The strain along [001] under uniaxial stress at which the density of Cs2LaYZn2Te6 (C2/m) attains 4.938 g/cm³, within 0.004 g/cm³, was located by means of PET-OMat-S calculations in UPET 0.3.1. Runs are available at -1, 0, +1 and +2 % and at no other settings.

The search started at 0 %, where the value obtained was 4.911 g/cm³. It is known that stretching a crystal usually lowers its density. With the current value too low, the search moved to -1 %, where the result was 4.940 g/cm³. With this value inside the tolerance, the search was concluded. An interpolation between the runs indicates that 4.938 g/cm³ itself would be obtained at roughly -0.93 %.